## Search for a target minimum direct gap among crystals that contain tin

Target: a minimum direct gap of 2.161 eV (tolerance 0.060 eV) among 12 crystals that contain tin. I run PBE+D3 in CP2K 2026.2 on one candidate after another. Structure relaxation was done earlier, with PBE.

I already have the mean atomic mass for each of them:

\begin{tabular}{lrr}
\hline
candidate & structure & mean atomic mass (u) \\
\hline
Si3SnO8 & C2 & 27.6 \\
MgSnO3 & R32 & 38.2 \\
CdSnO3 & R32 & 55.8 \\
SrSn2PbO6 & I-42m & 62.8 \\
GeSnN2 & Ima2 & 54.8 \\
Sn4Se5S3 & Cm & 80.5 \\
SrSnO3 & cubic perovskite & 50.9 \\
Ca2SnTeO6 & C2/m & 42.2 \\
SnC & wurtzite & 65.4 \\
SnPbO3 & R32 & 74.8 \\
ZnSnO3 & R32 & 46.4 \\
SiSnC2 & P3m1 & 42.7 \\
\hline
\end{tabular}

Earlier results for crystals that contain tin show that those with a higher mean atomic mass mostly have a smaller minimum direct gap. I use this to choose the next candidate. For Sn4Se5S3, the first candidate, the minimum direct gap is 0.418 eV. Below target, so I go to ZnSnO3, with a lower mean atomic mass of 46.4 u, and get 1.149 eV. The result is too low. Next is Si3SnO8, with a mean atomic mass of 27.6 u, which is lower. It gives 3.498 eV. Taking the last two results as a straight line, the target lies at a mean atomic mass near 38.3 u, so I calculate MgSnO3 (38.2 u) next: 2.173 eV. This is the crystal sought. Search finished after four runs.